**Finding the biaxial strain in the (001) plane that gives SrCaC2O6 (Pmc2_1) a chosen effective electron mass**

We want the effective electron mass of SrCaC2O6 (Pmc2_1) at 1.134 mₑ, within 0.010 mₑ. Calculations with LDA in SIESTA 5.4.2 tell us which biaxial strain in the (001) plane achieves this. Before these calculations, we relax the crystal structures with r2SCAN. Runs are available at 0, +0.75, +1.5 and +2.25 % and at no other setting, so the answer must be one of these.

We start with 0 % and obtain 1.095 mₑ. Our first choice is the setting at one end of the range, and the result is too low. Only one side is left to search. We continue with +1.5 %, which gives 1.174 mₑ.

A linear estimate from the last two runs points to about +0.74 %. We run at +0.75 %, the closest setting we have, and get 1.103 mₑ. The search ends without a match. Between the neighbouring settings +0.75 % and +1.5 % the result crosses 1.134 mₑ, yet both miss the tolerance. +0.75 % gives the nearest value, 1.103 mₑ, and the crossing lies at about +1.08 % by linear interpolation.